**Matching a required Fermi velocity within a set of crystals that contain zinc**

For 9 crystals that contain zinc, the aim is to find one with a Fermi velocity of 3.658 ×10⁵ m/s (tolerance 0.070 ×10⁵ m/s). The Fermi velocity was obtained one candidate at a time, using revTPSS in VASP. Geometries were taken from a previous relaxation with PBE. For each candidate, the mean atomic mass is already available:

```
candidate	structure	mean atomic mass (u)
MnZn3	P-6m2	63
Mn2ZnPd	P4/mmm	70
Zn3In	Pmm2	78
ZnSiSb2	R3m	84
Mn2ZnAu	P4/mmm	93
ZnTe	NiAs type	96
Mn2ZnAg	P4/mmm	71
ZnFe2Co	P4/mmm	59
Mn2ZnCu	P4/mmm	60
```

For crystals that contain zinc, earlier results show that a higher mean atomic mass mostly goes with a higher Fermi velocity. This was used to guide the choice. Zn3In was calculated first and gives 11.455 ×10⁵ m/s. The value is too high. A candidate with a lower mean atomic mass, ZnFe2Co at 59 u, was calculated next and yields 3.706 ×10⁵ m/s. This is therefore the crystal that was being looked for, with the target of 3.658 ×10⁵ m/s met within tolerance.